The question is at which pressure the volume per atom of Ga5Sb2As3 (R3m) reaches 22.9 Å³, within 0.1 Å³. We answer it with PET-OMAD-S calculations in UPET. Only the settings 0, 2, 4 and 6 GPa can be used here, so any value in between has to be judged from these runs.

A first calculation at 0 GPa returns 25.0 Å³. The current value is too high, and pressure lowers the volume per atom. This points to 4 GPa as the next setting. The run gives 23.5 Å³. Drawing a straight line through the last two results, the target falls at about 5.6 GPa. The nearest setting we can use is 6 GPa. It gives 22.9 Å³. That result is close enough to the target, and the search ends.